Searching crystals of space group Fm-3m for a target maximum zone-centre phonon frequency without LO shift

Which of 9 crystals of space group Fm-3m has a maximum zone-centre phonon frequency without LO shift of 769 cm⁻¹, within 30 cm⁻¹? The maximum zone-centre phonon frequency without LO shift is calculated for one candidate at a time. The calculations use SevenNet-0 in SevenNet 0.13.0.

The mean nearest-neighbour distance of every candidate is known from earlier calculations. Here they are.

```
candidate	mean nearest-neighbour distance (Å)
Cs2LiLaBr6	3.059
Cs2LiLaF6	2.434
SrTi2SnO6	2.137
Cs2LiLaI6	3.276
Sr2CuAsO6	2.057
Sr2HfPbO6	2.250
Cs2LiLaCl6	2.897
NiW3	2.693
In6IrSn2O8	2.177
```

The choice is guided by earlier results. In crystals of space group Fm-3m, the mean nearest-neighbour distance and the maximum zone-centre phonon frequency without LO shift mostly move in opposite directions. A larger mean nearest-neighbour distance points to a lower maximum zone-centre phonon frequency without LO shift.

The first calculation is for Cs2LiLaI6. It gives a maximum zone-centre phonon frequency without LO shift of 143 cm⁻¹. The value falls short. So the search moves to a smaller mean nearest-neighbour distance. Next is Sr2HfPbO6, with 2.250 Å. It yields 788 cm⁻¹. This is the crystal we were looking for.